## Target Young's modulus among crystals of space group R-3m

The question is which of 11 crystals of space group R-3m has a Young's modulus of 46.22 GPa, within 5.00 GPa. The Young's modulus is calculated for one candidate at a time with PBEsol in the unnamed plane-wave code.

Values of volume per atom, known for each candidate from previous calculations, are summarised in the following table.

| candidate | volume per atom (Å³) |
|---|---|
| ThGa2C | 18.6 |
| V2Ir3Ru3 | 13.4 |
| GeSn4 | 32.4 |
| NaSbTe2 | 30.9 |
| Sn8Te4SeS3 | 27.4 |
| KSbO2 | 16.4 |
| GaCuO2 | 10.9 |
| Pt4GeTe5 | 21.5 |
| LiInTe2 | 26.3 |
| Ba3Ta2O8 | 17.1 |
| Y2C | 22.3 |

Earlier results for crystals of space group R-3m show that those with a larger volume per atom mostly have a lower Young's modulus. This was used to guide the choice of candidates.

For GaCuO2, the first candidate, a Young's modulus of 166.74 GPa is calculated.

Too high a value is found, so the search moves to a larger volume per atom. For ThGa2C, with 18.6 Å³, 104.03 GPa is obtained.

The linear estimate from the last two results is a volume per atom of about 25.7 Å³. The remaining candidate nearest to that is LiInTe2, at 26.3 Å³, and it gave 51.41 GPa.

Fitting a straight line to the last two results gives a volume per atom of about 27.1 Å³. So Sn8Te4SeS3 is next, at 27.4 Å³. Its result is 77.25 GPa.

With Sn8Te4SeS3, the result moved away from the target instead of toward it. The volume per atom is evidently not all that counts, and further candidates are tried. With the result above the target, NaSbTe2 is calculated next, as its volume per atom of 30.9 Å³ is larger. This yields 44.35 GPa.

With this, the sought crystal is found, and no further candidates were calculated.